This part of the data set asks at which pressure the lattice parameter a of Sr2RhO4 (I4/mmm) reaches 3.8985 Å, within 0.0040 Å. The answer comes from calculations with PET-OMat-S in UPET. Within this data set, results can only be looked up at 0, 3, 6 and 9 GPa.

The first setting tried is 0 GPa, and the result is 3.9307 Å. We know that pressure usually shortens the lattice parameters. With the value so far too high, the next run is placed at 6 GPa. It gives 3.8728 Å. Drawing a straight line through the last two results puts the target near 3.3 GPa. The closest setting that can be used is 3 GPa, and it gives 3.8999 Å. This meets the target of 3.8985 Å within the tolerance. The search took three runs in total.